Among 9 crystals that contain hafnium, we look for one with a band gap of 5.25 eV within 0.20 eV. SCAN calculations in VASP 6.6.1 handle one candidate after the other.

Earlier calculations give the mean nearest-neighbour distance of each candidate, listed below.

\begin{tabular}{lr}
\hline
candidate & mean nearest-neighbour distance (Å) \\
\hline
Ba2HfTiO6 (P4/mmm) & 2.17 \\
HfSiO4 (F-43m) & 1.67 \\
BaSrHfSnO6 (F-43m) & 2.22 \\
Hf6FeSb2 (P-62m) & 2.76 \\
BaSrHfPbO6 (F-43m) & 2.24 \\
HfO2 (rutile) & 2.07 \\
Hf2CdAg (P4mm) & 2.94 \\
BaSrHfGeO6 (F-43m) & 2.11 \\
HfTaAl4 (F-43m) & 2.72 \\
\hline
\end{tabular}

This trend holds for crystals that contain hafnium in earlier results: as the mean nearest-neighbour distance gets larger, the band gap mostly gets smaller. It guides which candidate comes next. Hf6FeSb2 comes first and gives a band gap of 0.00 eV. That is too low, so the next candidate has a smaller mean nearest-neighbour distance: HfSiO4, at 1.67 Å. It gives 5.33 eV. With this result inside the tolerance, the search is complete.